For Ge (P6_3/mmc), the strain along [11-20] under uniaxial stress giving a maximum zone-centre phonon frequency without LO shift of 279.9 cm⁻¹ (within 0.4 cm⁻¹) is determined by a series of PBE runs in CP2K. Calculations are available for -2.25, -1.5, -0.75 and 0 % only.

A first run at 0 % gives 273.7 cm⁻¹. Since the value at the extreme setting was already too low, the search is limited to the settings on one side. −0.75 % is tried next and gives 280.1 cm⁻¹.

The target of 279.9 cm⁻¹ is met within the tolerance, and the search is stopped. For exactly 279.9 cm⁻¹, interpolation between the runs suggests a setting of about −0.727 %.